The task: find among 11 crystals of space group Imm2 one whose maximum zone-centre phonon frequency without LO shift is 732.7 cm⁻¹, within 20.0 cm⁻¹. I worked through the candidates one at a time with PET-OMat-S in UPET.

I started from earlier calculations, which provide the bulk modulus of every candidate, as listed below.

\begin{tabular}{lr}
\hline
candidate & bulk modulus (GPa) \\
\hline
Ga2InSbN2 & 77.0 \\
SiGe9 & 58.0 \\
MoSi2C3 & 198.4 \\
Ti3MoN2 & 179.8 \\
MgHg2Te3 & 32.4 \\
Ta2W2CN3 & 346.2 \\
TaNbMoC3 & 301.3 \\
B5As2N3 & 197.2 \\
B7As2P3N2 & 170.1 \\
Hf2SiPbO8 & 187.2 \\
In5AsP3N & 62.8 \\
\hline
\end{tabular}

To pick the next candidate, I leaned on a pattern seen in earlier results for crystals of space group Imm2: where the bulk modulus is higher, the maximum zone-centre phonon frequency without LO shift is mostly higher as well. I started with SiGe9, which gives 370.8 cm⁻¹. That is too low, so next comes a crystal with a higher bulk modulus: MoSi2C3, with 198.4 GPa. It gives 743.5 cm⁻¹. With this, the search is over: this crystal is the one I was after.